**Search among crystals that contain nickel for a given maximum zone-centre phonon frequency without LO shift**

Search among 14 crystals that contain nickel for a maximum zone-centre phonon frequency without LO shift of 243.76 cm⁻¹, within 8.00 cm⁻¹. Each candidate is calculated separately with PBEsol, using VASP 6.6.1.

Previous calculations provide the mean nearest-neighbour distance of all candidates. They are collected in the following table.

```
candidate          mean nearest-neighbour distance (Å)
Al3NiCu (P-3m1)                                  2.407
NiPdSi2 (Pmm2)                                   2.343
Co2NiSi (Heusler)                                2.376
In4NiPd (P4/mmm)                                 2.681
NiIrSiGe (Pmm2)                                  2.428
NiRuSi4 (P4/mmm)                                 2.353
HfNi2Sn (Heusler)                                2.682
NiIrRu2 (P-6m2)                                  2.570
Mn2CoNi (P2/m)                                   2.418
LaNi2Ge2 (I4/mmm)                                2.532
NiAs2 (Pnnm)                                     2.329
Ni2CuIr (Pmmm)                                   2.538
Ni2SnBi (P-6m2)                                  2.561
NiAgSi4 (P4/mmm)                                 2.396
```

Among crystals that contain nickel, a larger mean nearest-neighbour distance has mostly gone with a lower maximum zone-centre phonon frequency without LO shift in earlier results. The search uses this as a guide. The search begins with Mn2CoNi, which gives 318.83 cm⁻¹. The value is above the target. The next candidate, LaNi2Ge2, has a larger mean nearest-neighbour distance of 2.532 Å and yields 243.63 cm⁻¹. The tolerance is met, and the search ends with this crystal.